Goal: find the strain along [110] under uniaxial stress at which the band gap of Cu2HgI4 (I-42m) equals 0.265 eV to within 0.007 eV. Method: LDA calculations in GPAW. Before these calculations, the structures had been relaxed with PBE, which is a different method. Only the following settings can be used in a run: -2.4, -1.2, 0, +1.2 and +2.4 %.

The first run, at 0 %, gives 0.281 eV. The value is above the target. With only one run we cannot tell which way to move, so we try +2.4 %. The result is 0.303 eV.

The linear estimate from the last two runs is about -1.7 %. At -1.2 %, the nearest available setting, the result is 0.248 eV. The target of 0.265 eV lies between the results of -1.2 % and 0 %. These two settings are neighbours, so there is nothing left to try between them, and neither result is within the tolerance. The closer result belongs to 0 %, at 0.281 eV. By linear interpolation, the target would be reached at about -0.6 %.